Finding the biaxial strain in the (0001) plane that gives ZrSnSe4 (P-3m1) its wanted mean nearest-neighbour distance

This search targets a mean nearest-neighbour distance of 2.6881 Å, within 0.0020 Å, for ZrSnSe4 (P-3m1). The variable is the biaxial strain in the (0001) plane, and r2SCAN+D3(BJ) calculations in GPAW supply each value. We restrict the runs to -2, -1, 0, +1 and +2 %, and no intermediate settings are computed.

We begin at 0 % and obtain 2.6976 Å. The search now has a value that is too high. Because stretching a crystal usually moves its atoms apart, it turns to −1 %, and this run produces 2.6883 Å. With this result inside the tolerance, the search concludes.